The question addressed here is which of 12 crystals of space group R-3m has a minimum direct gap of 3.93 eV, within 0.20 eV. The minimum direct gap is calculated for one candidate at a time with LAK in VASP 6.6.1. Prior to these calculations, the structures were relaxed with r2SCAN.

For all candidates, the mean atomic mass is available beforehand and appears in the table that follows.

```
candidate   mean atomic mass (u)
Si3Ge2                     45.90
MgO                        20.15
CsScSe2                    83.95
KYS2                       48.03
CsYSe2                     94.94
Y4Zr3HfO14                 46.90
MgZnO2                     30.42
Li5Cl2F3                   16.26
NaRhO2                     39.47
SnPb4Se3S2                124.85
GaInN2                     53.14
CsLaSe2                   107.44
```

Prior results for crystals of space group R-3m suggest that the minimum direct gap is mostly smaller where the mean atomic mass is higher, and the search makes use of this relation.

For Y4Zr3HfO14, the first candidate, the minimum direct gap is found to be 3.63 eV. The value lies below the target. The next candidate is therefore NaRhO2, with a lower mean atomic mass of 39.47 u, and its calculation yields 2.08 eV. The result for NaRhO2 moved away from the target, contrary to the rule of thumb, which shows that the mean atomic mass does not determine the outcome alone. The search continues nonetheless. Since the value falls short of the target, the search turns to a crystal with a lower mean atomic mass, namely Li5Cl2F3 (16.26 u). The result is 5.48 eV. A linear estimate based on the last two calculations gives a mean atomic mass of approximately 26.84 u. The search continues with MgZnO2, whose mean atomic mass of 30.42 u is the nearest available, and obtains 3.97 eV. The value lies within the tolerance of the target, and the crystal sought has been identified after four runs.